The goal is a band gap of 1.21 eV for ZnSiP2 (chalcopyrite), within 0.01 eV. We change the isotropic strain and calculate the band gap with PBEsol, using the unnamed plane-wave code. Only the settings 0, +0.75, +1.5, +2.25 and +3 % can be used for the runs.

Run 1 is at +1.5 %. We get 1.27 eV. This is too high. One run does not show which way to go. So we make a second run at +3 %. It gives 1.36 eV. We draw a straight line through the last two results. It meets the target at about +0.50 %. We run at +0.75 %, the closest setting we have, and get 1.21 eV. We are close enough to 1.21 eV now, so we stop. In total we made three runs.